Biaxial strain in the (0001) plane required for a given band gap of Y2O3 (P-3m1)

The aim is to find the biaxial strain in the (0001) plane at which the band gap of Y2O3 (P-3m1) reaches 4.741 eV, within 0.010 eV. This is determined by calculations with mBEEF in VASP. Calculations are available only at 0, +0.8, +1.6 and +2.4 %.

An initial calculation at 0 % resulted in 4.877 eV. The first run was made at the extreme end of the available settings, and its result was too high. Only settings on one side therefore remain, and +1.6 % was taken next. It gave 4.765 eV. This moved towards the target without reaching it. Continuing in the same direction, +2.4 % gave 4.712 eV. No setting meets the target. The target of 4.741 eV lies between the results for the neighbouring settings +1.6 % and +2.4 %, but neither is within the tolerance. The closest result, 4.765 eV, was obtained with +1.6 %. Linear interpolation between the two results reaches the target at about +1.96 %.

The sequence of runs is reproduced in the table that follows.

```
strain (%)  band gap (eV)
0                   4.877
1.6                 4.765
2.4                 4.712
```